# Finding a crystal with a given formation energy among crystals that contain rhenium

Aim: among 13 crystals that contain rhenium, find one with a formation energy of -2.921 eV/atom, within 0.100 eV/atom. Candidates are calculated one by one with MACE-MPA-0 in MACE 0.3.16. Candidates and their mean nearest-neighbour distance from prior calculations:

```
candidate     structure  mean nearest-neighbour distance (Å)
CaReBiSb         I4/mmm                               2.9588
LiReBiSb         I4/mmm                               2.8943
Ta2ReW3            Cmm2                               2.7334
Be4GaRe           F-43m                               2.2657
CsReS4         I4_1/amd                               2.4049
MnReSb8              P1                               2.6420
Li2IrReO6           R-3                               1.9395
Ru5Re3             Pmm2                               2.6847
NiReAs     half-Heusler                               2.4529
FeNi2Re            Pmmm                               2.5244
MnAl2Re3           Amm2                               2.5667
Sr2TiReO6         Fm-3m                               2.1490
Y2ReO5             P4/n                               2.0598
```

The choice of candidate relies on earlier results for crystals that contain rhenium, in which a larger mean nearest-neighbour distance mostly came with a higher formation energy.

First run on LiReBiSb: 0.304 eV/atom. The result is too high. The next candidate is Y2ReO5, with a smaller mean nearest-neighbour distance of 2.0598 Å. It gives -2.953 eV/atom. The target was -2.921 eV/atom, and this crystal meets it. Search stopped after two runs.